FeNi3 (R-3m): mean nearest-neighbour distance against pressure

Which pressure brings the mean nearest-neighbour distance of FeNi3 (R-3m) to 2.449 Å? We accept results within 0.001 Å. Each run is done with LAMMPS at the EAM level. Runs are only possible at 0, 3, 6, 9 and 12 GPa.

We start at 6 GPa. The result is 2.434 Å. So far the result is too low. From physics, pressure usually brings the atoms closer together. The next setting is chosen on the side this points to. 3 GPa gives 2.441 Å.

A linear estimate from the last two points puts the target near -0.4 GPa. We run 0 GPa, the closest setting. It gives 2.449 Å. The result falls within the tolerance. The search is done, with three runs in total.